The thickness of a film with (110) faces at which CdS (zinc blende) reaches a target ionisation energy

The aim is to find the thickness of a film with (110) faces that gives CdS (zinc blende) an ionisation energy of 5.909 eV, to within 0.007 eV. We run calculations with LDA in SIESTA to find it. Only the following settings are possible for the runs: 6.2, 10.3, 14.4 and 18.5 Å.

We begin with a run at 18.5 Å. It gives 6.048 eV. The search started at one end of the range, and the result was too high. That leaves only the settings on one side. I chose 14.4 Å for the next run. The result was 6.039 eV. The result moved toward the target but fell short. We take a further step, to 10.3 Å, and get 6.015 eV. The last step helped, but it was too small. The next run is at 6.2 Å, further on. It gives 5.909 eV. This is within the tolerance, and the search is finished.